# Finding the pressure that gives CoNi4Si10 (I4/m) the wanted mean nearest-neighbour distance

Using SevenNet with SevenNet-l3i5, I searched for the pressure at which the mean nearest-neighbour distance of CoNi4Si10 (I4/m) comes to 2.320 Å, within 0.002 Å. Calculations were possible at 0, 2.5, 5 and 10 GPa, and at no other settings.

At 0 GPa the result is 2.331 Å.

Pressure usually brings the atoms closer together. Given that the value is too high, 2.5 GPa is the sensible next setting, and it gives 2.320 Å. That is within the tolerance, so the search stops here.